Which of 11 crystals that contain mercury has a bulk modulus of 46.61 GPa, within 0.50 GPa? We calculated the bulk modulus with LDA in CP2K, one candidate at a time.

The following table gives the mean nearest-neighbour distance of the candidates, taken from earlier calculations.

| candidate | structure | mean nearest-neighbour distance (Å) |
|---|---|---|
| HgTe | zinc blende | 2.80 |
| ZnHgTeSe | Pmm2 | 2.55 |
| Hg5TeSe4 | I-4m2 | 2.66 |
| HgZnTe2 | R3m | 2.66 |
| Hg4SeS3 | P-43m | 2.54 |
| Hg4TeSe3 | Pmm2 | 2.66 |
| Ag2HgSnSe4 | I-42m | 2.57 |
| Hg2TeS | P-4m2 | 2.62 |
| Cu2HgSiTe4 | Aem2 | 2.57 |
| HgSe | zinc blende | 2.63 |
| Zn3HgSe2S2 | P3m1 | 2.36 |

For crystals that contain mercury, earlier results indicate that the bulk modulus is mostly lower where the mean nearest-neighbour distance is larger. The search made use of this relation.

The calculation for HgSe, taken first, gives 57.05 GPa.

Since the result is too high, HgTe, whose mean nearest-neighbour distance is larger at 2.80 Å, was calculated next, giving 46.50 GPa.

As this value matches the target within the tolerance, the search ends with this crystal, after two runs in total.